## Screening crystals of space group P6_3/mmc for a target effective electron mass

This search looks among 8 crystals of space group P6_3/mmc for one whose effective electron mass is 0.7 mₑ within 0.1 mₑ, calculating candidates one by one with LDA in Quantum ESPRESSO. The calculations start from structures that had already been relaxed with PBEsol.

The band gap of each candidate is known from earlier calculations and is listed in the following table.

| candidate | band gap (eV) |
|---|---|
| LiBC | 0.791 |
| GaInO3 | 1.490 |
| LiAlC | 1.934 |
| LiInC | 0.395 |
| NaAlO2 | 1.710 |
| AlAgO2 | 1.569 |
| LiGaC | 1.060 |
| AlCuO2 | 2.005 |

Among crystals of space group P6_3/mmc, a larger band gap has mostly gone with a larger effective electron mass in earlier results, which helped direct the search.

For the first candidate, NaAlO2, the calculation gives 0.4 mₑ. This is too low, so a crystal with a larger band gap comes next: AlCuO2, whose band gap is 2.005 eV. It gives 0.7 mₑ. That places it within the tolerance, and the search concludes after two runs.